At which biaxial strain in the (0001) plane would the density of Cd2AsCl (R3m) come to 4.739 g/cm³, within 0.005 g/cm³? We answered this with PET-OMAD-S runs in UPET. Only the settings 0, +0.8, +1.6 and +2.4 % were accessible to the calculations.

A first run at +0.8 % gave 4.760 g/cm³. Because stretching a crystal usually lowers its density, and the value so far was too high, we moved to +1.6 %. It gave 4.736 g/cm³. The value was within the tolerance, which ended the search.